This memo reports a search among 11 crystals that contain zirconium for one with a formation energy of -1.6602 eV/atom, to within 0.0900 eV/atom. Candidates are calculated one after another with r2SCAN using VASP. Below are the candidates with their mean nearest-neighbour distance, obtained in earlier calculations.

| candidate | structure | mean nearest-neighbour distance (Å) |
|---|---|---|
| ZrTiSn2O6 | Pmm2 | 1.997 |
| Zr8Al4CN3 | P-3m1 | 2.452 |
| ZrHfN2 | P4/nmm | 2.241 |
| Zr2NbN3 | P-3m1 | 2.255 |
| ZrHfN2 | C2/m | 2.244 |
| ZrAlAgTe4 | I-4 | 2.677 |
| ZrHf2TiO8 | I-4 | 1.972 |
| BaZr2SnO6 | I-42m | 2.221 |
| BaZrPI | R3m | 2.880 |
| Zr2TaMoC4 | C2/m | 2.250 |
| PbZrO3 | P4mm | 2.133 |

Earlier results for crystals that contain zirconium show that those with a larger mean nearest-neighbour distance mostly have a higher formation energy. This guides the choice of candidates.

A first calculation for ZrAlAgTe4 returns -0.5393 eV/atom.

That is too high, so a crystal with a smaller mean nearest-neighbour distance is next: Zr8Al4CN3, with a mean nearest-neighbour distance of 2.452 Å. It gives -1.1170 eV/atom.

Linear estimate from the last two results: a mean nearest-neighbour distance of about 2.240 Å. The closest candidate left is ZrHfN2 (P4/nmm), at 2.241 Å, which yields -1.9874 eV/atom.

A straight line through the last two results puts the target at a mean nearest-neighbour distance of about 2.320 Å. Of the remaining candidates, Zr2NbN3 comes nearest (2.255 Å), and it gives -1.7169 eV/atom.

That matches the target of -1.6602 eV/atom, and the search ends after four runs.